Goal: find the biaxial strain in the (001) plane at which the volume per atom of Zn3CdHgSe5 (Imm2) equals 25.42 Å³ to within 0.03 Å³. Method: r2SCAN calculations in VASP. For this question, the set of allowed settings is fixed: 0, +1, +2 and +3 %.

Starting at 0 %, the calculation gives 25.18 Å³.

At this point the result is too low. It is known that stretching a crystal usually gives it more volume. Applying this, the next setting is +1 %, and the run gives 25.35 Å³.

The last step went the right way but not far enough. The next run is further on, at +2 %. It gives 25.52 Å³.

The target of 25.42 Å³ lies between the results of +1 % and +2 %. These two settings are neighbours, so there is nothing left to try between them, and neither result is within the tolerance. The closer result belongs to +1 %, at 25.35 Å³. By linear interpolation, the target would be reached at about +1.4 %.

All runs from this section are collected in the following table, in the order they were carried out.

```
strain (%)  volume per atom (Å³)
0                          25.18
1                          25.35
2                          25.52
```